The question was which of 9 crystals that contain aluminium had a formation energy of −0.18 eV/atom, within 0.02 eV/atom. It was answered by PBEsol calculations in VASP 6.6.1, one candidate after another.

The volume per atom of each candidate was known from earlier calculations and is listed below.

| candidate | volume per atom (Å³) |
|---|---|
| AlGaB2P4 (P3m1) | 15.7 |
| AlFeAs2S6 (R3m) | 20.8 |
| AlGaPN (Pmn2_1) | 15.1 |
| AlGa5N6 (P31m) | 11.2 |
| Y2ScAl5N8 (P1) | 10.5 |
| Al4CuAg (Cmmm) | 17.3 |
| AlGa4BN6 (P3m1) | 10.3 |
| Al6WMo (C2/m) | 14.9 |
| AlIn2N3 (C2/c) | 11.3 |

For crystals that contain aluminium, earlier results indicated that the formation energy is mostly higher where the volume per atom is larger. This was used to pick candidates.

First, AlGa5N6 was calculated, giving −0.77 eV/atom. Being too low, this pointed to a crystal with a larger volume per atom. The choice was AlGaB2P4, with 15.7 Å³, and it gave −0.17 eV/atom. This crystal satisfied the target within the tolerance, and no further candidates were checked.